The aim is to find which of 9 crystals that contain oxygen has a band gap of 3.9 eV, within 0.2 eV. The band gap is calculated with LAK in VASP, one candidate at a time.

The mean nearest-neighbour distance of each candidate is already known from earlier calculations and is listed in the table below.

| candidate | mean nearest-neighbour distance (Å) |
|---|---|
| KCdGeO3F (P-6m2) | 1.97 |
| HfAl2PbO6 (P4/mmm) | 1.99 |
| Sr2TiPbO6 (Fm-3m) | 2.17 |
| BaMgC2O6 (R-3m) | 1.53 |
| HfSiO4 (P-3m1) | 1.74 |
| SrPt2PbO6 (P-6m2) | 2.19 |
| BaSrZrNbO6 (F-43m) | 2.24 |
| TiO2 (P3_221) | 1.82 |
| Sr2TiBiO6 (Fm-3m) | 2.18 |

Previous work on crystals that contain oxygen indicates that a larger mean nearest-neighbour distance usually accompanies a smaller band gap. This relation helps decide which candidate to try next.

1. The first candidate is HfAl2PbO6, and its band gap comes out as 2.7 eV.
2. To raise the value toward the target, we move to a smaller mean nearest-neighbour distance with TiO2, whose mean nearest-neighbour distance is 1.82 Å. Its result is 4.0 eV.

That value is close enough to the target of 3.9 eV, so this crystal is the one sought.